Search over share of O replaced by Se for the wanted lattice parameter a of GeSnO4 (single layer)

The question for GeSnO4 (single layer) is at which share of O replaced by Se its lattice parameter a reaches 3.19 Å, within 0.03 Å. We are answering it with PBE calculations in SIESTA. The available settings are 0, 25, 62.5 and 87.5 %, and nothing in between can be run.

First up is the run at 62.5 %, which gives 3.56 Å. Too high so far. To see which way the value moves, we ran a second point at 25 % and got 3.20 Å. That is within the tolerance, so the search ends here after two runs.